### Picking a crystal by shear modulus from among crystals of space group P4/mbm that contain oxygen

Our goal is to find, among 10 crystals of space group P4/mbm that contain oxygen, a crystal with a shear modulus of 56.84 GPa, to within 2.00 GPa. The shear modulus is calculated with MACE-MPA-0 in MACE 0.3.16, one candidate at a time. From earlier calculations, we already know the formation energy of each candidate:

```
candidate  formation energy (eV/atom)
NbRuPb2O6                     -1.6813
HfPbO3                        -2.7210
ScAlO3                        -3.1952
Sr2NbRuO6                     -2.4981
Sr2TiRuO6                     -2.6134
Sr2TiIrO6                     -2.5288
SrZrO3                        -3.3867
MgHfO3                        -3.0080
NaSbO3                        -1.6933
SrHfO3                        -3.5446
```

To choose the next candidate, we lean on earlier results for crystals of space group P4/mbm that contain oxygen, which show that those with a higher formation energy mostly have a lower shear modulus.

We begin with Sr2TiRuO6. The calculation gives 66.24 GPa. Too high. Sr2NbRuO6, whose formation energy is -2.4981 eV/atom, is higher in formation energy and gives 56.39 GPa. So this crystal is the one we wanted, and we are done.